A target volume per atom of 18.22 Å³ for Sc4Ga2PtIr (R-3m), within 0.03 Å³, is approached by varying the biaxial strain in the (0001) plane, with each run computed using PET-OMat-S in UPET. No settings other than -1.6, -0.8, 0, +0.8 and +1.6 % were available for the calculations.

A value of 18.04 Å³ results from the initial calculation at -0.8 %. Because stretching a crystal usually gives it more volume and the current value was too low, 0 % was chosen for the next run, giving 18.20 Å³. This result is within the tolerance, so the search was concluded.